## Which of the crystals of space group I4/mmm has the wanted minimum direct gap

The target is a minimum direct gap of 3.30 eV, within 0.20 eV, and the candidates are 9 crystals of space group I4/mmm. Calculations with r2SCAN in GPAW are run for one of them at a time. The crystal structures were relaxed beforehand with PBE. For every candidate we already have the mean atomic mass, and the table gives it.

| candidate | mean atomic mass (u) |
|---|---|
| Ba2HfS4 | 83 |
| Ba2ZrO4 | 61 |
| Y2TeO2 | 67 |
| Cd2SiO4 | 45 |
| Ba2HfTe4 | 138 |
| Mg2SiO4 | 20 |
| NaLi2F3 | 16 |
| Na4BrCl3 | 35 |
| Bi2SeO2 | 106 |

We are guided by earlier results for crystals of space group I4/mmm, in which those with a higher mean atomic mass mostly show a smaller minimum direct gap.

For Ba2HfS4, the first candidate, the minimum direct gap is 1.34 eV.

The result falls short of the target. Next comes Cd2SiO4, with a lower mean atomic mass of 45 u, and it gives 2.29 eV.

Since the value is too low, we pick a candidate with a lower mean atomic mass. That is Na4BrCl3, at 35 u, which yields 5.50 eV.

The search closes here without finding the crystal. From what we have computed, and from the rule that steered us, its mean atomic mass ought to lie between 35 u and 45 u. There is, however, no remaining candidate in that range. Of everything tried, Cd2SiO4 came closest, with 2.29 eV.